Task: find the pressure at which MoPI (P-6m2) has a lattice parameter c of 12.289 Å (tolerance 0.010 Å). Calculations are run with rev-vdW-DF2 in VASP. Only the settings 0, 1, 2 and 4 GPa are available for calculation.

Run 1, at 2 GPa: 12.256 Å. Result so far: too low. It is known that pressure usually shortens the lattice parameters. Accordingly, 0 GPa was run next and gave 12.378 Å. The last two runs, joined by a straight line, put the target near 1.5 GPa. At 1 GPa, the nearest available setting, 12.315 Å is obtained. The search ends without a match. 1 GPa and 2 GPa are adjacent settings whose results bracket the target of 12.289 Å, yet both fall outside the tolerance. 1 GPa comes closest, at 12.315 Å. Linear interpolation between them gives about 1.4 GPa for the target.